The task is to find the strain along [110] under uniaxial stress that gives BaHg2As2 (I4/mmm) a uniaxial stress of 0.442 GPa within 0.090 GPa. Each run is a PET-OMAD-S calculation in UPET. Calculations can only be done at -2.4, -1.2, +1.2 and +2.4 %.

The first run is at −2.4 % and gives −1.047 GPa.

So far the value is too low. The next setting follows from the fact that more stretching needs more tensile stress, which points to +1.2 %. Its result is 0.430 GPa.

That meets the target within the tolerance, and the search ends there.